Which of 15 films with (001) faces has a work function of 4.29 eV, within a tolerance of 0.07 eV? To answer this, the work function of individual candidates is calculated in turn with PBEsol in GPAW.

Values of the mean nearest-neighbour distance, obtained in earlier calculations, are available for all candidates and are given below.

| candidate | crystal structure | film | mean nearest-neighbour distance (Å) |
|---|---|---|---|
| Ta2NbC3(001) | Immm | 9.4 Å | 2.162 |
| ScB12(001) | Fm-3m | 11.1 Å | 1.741 |
| ZrB12(001) | Fm-3m | 7.4 Å | 1.741 |
| Al2Cu(001) | Immm | 16.6 Å | 2.673 |
| CoPdSiGe(001) | P2_1 | 14.1 Å | 2.356 |
| LiAlSi(001) | P4/nmm | 6.6 Å | 2.675 |
| ScGe(001) | Cmcm | 9.3 Å | 2.643 |
| W(001) | bcc | 9.5 Å | 2.660 |
| TaC(001) | rock salt | 8.9 Å | 2.126 |
| Ir2SnO6(001) | – | 10 Å, Sn at the surface | 1.959 |
| Zn3HgPt2(001) | – | 7 Å, Hg at the surface | 2.547 |
| TiCu(001) | P4/nmm | 5.8 Å | 2.556 |
| CrB(001) | – | 9 Å, Cr at the surface | 1.936 |
| Fe(001) | fcc | 6.8 Å | 2.419 |
| CoF2(001) | rutile | 6.4 Å | 1.919 |

Earlier results for films with (001) faces show that those with a larger mean nearest-neighbour distance mostly have a smaller work function. This tendency guides the choice of candidates here.

For ScGe(001), the first crystal considered, the work function comes out as 3.79 eV. Since the result falls short of the target, the next candidate is chosen with a smaller mean nearest-neighbour distance. This is CoPdSiGe(001), with a mean nearest-neighbour distance of 2.356 Å, and its calculation yields 4.71 eV. A linear estimate from the last two results puts the target near a mean nearest-neighbour distance of 2.487 Å. The closest remaining candidate is Zn3HgPt2(001) (2.547 Å), which yields 4.48 eV. Since the result exceeds the target, the next candidate is chosen with a larger mean nearest-neighbour distance. This is TiCu(001), with a mean nearest-neighbour distance of 2.556 Å, and its calculation yields 4.24 eV. This crystal is therefore the one that was sought, and the search ends after four runs.